One candidate at a time, the maximum gap near the Fermi level of 11 silicon-doped crystals is calculated with PBE in the unnamed code until one comes to 1.2 eV, within 0.1 eV. Previously calculated distance to the site's neighbours for each candidate:

| candidate | crystal structure | defect | mean distance to neighbours (Å) |
|---|---|---|---|
| AlGaBAs3 | P3m1 | Si-doped, cell of 54 atoms | 2.38 |
| GaInAsP | I2_12_12_1 | Si-doped, cell of 32 atoms | 2.51 |
| AlGaIn2N4 | I-4 | Si-doped, cell of 32 atoms | 1.80 |
| Zr2HfTiO8 | Pm | Si-doped, cell of 48 atoms | 2.04 |
| Ca2Be4As3P | Cm | Si-doped, cell of 50 atoms | 2.28 |
| BSb | zinc blende | Si-doped, cell of 32 atoms | 2.54 |
| GaInHgTe4 | I-4 | Si-doped, cell of 35 atoms | 2.60 |
| Ga5As2P3 | R3m | Si-doped, cell of 30 atoms | 2.37 |
| Ga5InN6 | P3m1 | Si-doped, cell of 36 atoms | 1.81 |
| Al3GaO6 | Cm | Si-doped, cell of 40 atoms | 1.67 |
| AlGa2InO6 | Cm | Si-doped, cell of 30 atoms | 1.67 |

Among silicon-doped crystals, a larger distance to the site's neighbours mostly goes with a smaller maximum gap near the Fermi level, according to earlier results. The search uses this.

Starting with Si-doped Al3GaO6 gives a maximum gap near the Fermi level of 3.5 eV.

To bring the value down, Si-doped GaInAsP is taken next, with a larger distance to the site's neighbours of 2.51 Å. It gives 0.3 eV.

Linear estimate: distance to the site's neighbours about 2.27 Å. Nearest remaining candidate: Si-doped Ca2Be4As3P, at 2.28 Å. Result: 0.5 eV.

This is too low, so the next candidate has a smaller distance to the site's neighbours: Si-doped Zr2HfTiO8, with 2.04 Å. It gives 2.2 eV.

After four runs, no match was found. The results so far and the rule that guided the search place the wanted distance to the site's neighbours between 2.04 Å and 2.28 Å, and no untried candidate falls in that range. The closest result was that of Si-doped Ca2Be4As3P, at 0.5 eV.